## Screening crystals that contain copper for a given formation energy

Which of 16 crystals that contain copper has a formation energy of −0.2656 eV/atom, within 0.0600 eV/atom? The formation energy is calculated with MACE-MPA-0 in MACE, one candidate at a time.

Earlier calculations give the mean nearest-neighbour distance of each candidate, as listed below.

```
candidate	structure	mean nearest-neighbour distance (Å)
CaCu2O3	Pmmn	1.94
Cu2HgGeS4	Ama2	2.31
Al2GaIn3Cu6O12	P-31m	1.92
CuAuSnBi	P2/m	2.75
Cu3AgAu2Sn2	Amm2	2.80
CaCu2GeTe4	Aem2	2.66
GaIn3Cu4O8	P-3m1	1.94
CdCu2Sn	P-6m2	2.62
TiCoCuPt	Pmmm	2.60
Ti3Al2Cu2	I4mm	2.64
Al3Cu	P-3m1	2.66
TiAlCuAg	P4mm	2.65
CuPt	CsCl type	2.62
MgCu2SnS4	P-3m1	2.26
ZrHfCuP	P2_1/m	2.52
ZnGaCuIr	I-4m2	2.65
```

Among crystals that contain copper, a larger mean nearest-neighbour distance mostly goes with a higher formation energy, according to earlier results. The choice of candidate follows this. The search starts with CuAuSnBi, which gives −0.0523 eV/atom. Too high, so the search moves to a smaller mean nearest-neighbour distance. Ti3Al2Cu2, at 2.64 Å, gives −0.2590 eV/atom. This crystal meets the target within the tolerance, which ends the search.